## The electron affinity of films with (100) faces: a screening study

Among 12 films with (100) faces, a crystal with an electron affinity of 4.37 eV, within 0.06 eV, is sought. Each candidate is calculated in turn with PBE+D3(BJ) using CP2K. The geometries used here had been relaxed with PBEsol. Previously calculated values of band gap are as follows.

```
candidate        crystal structure    film  band gap (eV)
Bi2SeO2(100)                I4/mmm   3.9 Å           1.56
CuSbS2(100)                   Pnma  15.0 Å           0.24
Al2GaSb2As(100)               Imm2   4.2 Å           1.49
MgZn5O6(100)                    C2   9.7 Å           1.53
K2HgO2(100)                 I4/mmm   3.9 Å           1.83
AlGa4P5(100)                 I-4m2   7.7 Å           1.25
LaTeF(100)                  P4/nmm   4.3 Å           2.02
AlGa4AsP4(100)                Imm2   5.8 Å           0.31
Zn2HgSe3(100)                 Imm2   8.2 Å           1.34
AlInO3(100)                   C2/m  12.6 Å           2.54
Ga2InN3(100)                Cmc2_1   9.9 Å           1.28
Si2GeC(100)                 Pmn2_1   9.9 Å           0.37
```

As a guide, earlier data on films with (100) faces show that the electron affinity is mostly smaller for those whose band gap is larger.

The calculation for AlGa4P5(100), chosen first, gives an electron affinity of 4.19 eV.

The value lies below the target, so Si2GeC(100), whose band gap is smaller at 0.37 eV, is calculated next. It gives 4.37 eV.

This matches the target within the tolerance, so this crystal is the one sought.